At what biaxial strain in the (001) plane does the band gap of WO3 (P4/nmm) come to 0.511 eV, within a tolerance of 0.004 eV? This is settled by calculations at the rev-vdW-DF2 level in Quantum ESPRESSO. The geometries used here are those obtained from an earlier relaxation with PBE. Calculations are, however, available only at -1.2, 0, +1.2 and +2.4 %, so the answer must be drawn from these settings alone.

Starting at +1.2 %, one obtains 0.555 eV. To learn how the value responds, a second calculation is carried out at −1.2 %, the first having come out too high. It yields 0.602 eV. A linear estimate from the last two points places the target near +3.4 %, so the next run is at +2.4 %, the closest setting available. It gives 0.512 eV. The result lies within the tolerance, so no further runs are needed.